We seek, among 9 molybdenum interstitials in crystals that contain selenium, a crystal whose defect formation energy is 4.714 eV to within 0.080 eV. Each candidate is calculated in turn using rev-vdW-DF2 in VASP. The maximum shift of a host atom of each candidate is known from earlier calculations and is listed below.

<table>
<tr><th>candidate</th><th>crystal structure</th><th>defect</th><th>max. shift of a host atom (Å)</th></tr>
<tr><td>WMoTe2Se2</td><td>P3m1</td><td>Mo interstitial, cell of 25 atoms</td><td>0.213</td></tr>
<tr><td>Mo2Se3S</td><td>C2/m</td><td>Mo interstitial, cell of 25 atoms</td><td>0.184</td></tr>
<tr><td>WMoSe3S</td><td>P3m1</td><td>Mo interstitial, cell of 25 atoms</td><td>1.025</td></tr>
<tr><td>TaMoTeSe3</td><td>P3m1</td><td>Mo interstitial, cell of 25 atoms</td><td>3.171</td></tr>
<tr><td>WMoSe4</td><td>Pmmn</td><td>Mo interstitial, cell of 25 atoms</td><td>1.047</td></tr>
<tr><td>W3MoSe6S2</td><td>Cm</td><td>Mo interstitial, cell of 25 atoms</td><td>1.038</td></tr>
<tr><td>W3MoSe7S</td><td>P3m1</td><td>Mo interstitial, cell of 37 atoms</td><td>1.532</td></tr>
<tr><td>MoTeSe</td><td>P-6m2</td><td>Mo interstitial, cell of 25 atoms</td><td>1.109</td></tr>
<tr><td>Mo2SeS3</td><td>P3m1</td><td>Mo interstitial, cell of 25 atoms</td><td>0.981</td></tr>
</table>

The choice is guided by a trend seen in earlier results for molybdenum interstitials in crystals that contain selenium: a larger maximum shift of a host atom mostly comes with a lower defect formation energy. For the Mo interstitial in MoTeSe, the first candidate, the calculation gives 2.985 eV. The result falls short of the target. We therefore choose the Mo interstitial in WMoTe2Se2, whose maximum shift of a host atom is smaller (0.213 Å), and obtain 4.763 eV. Since this agrees with the target 4.714 eV, the crystal sought has been found.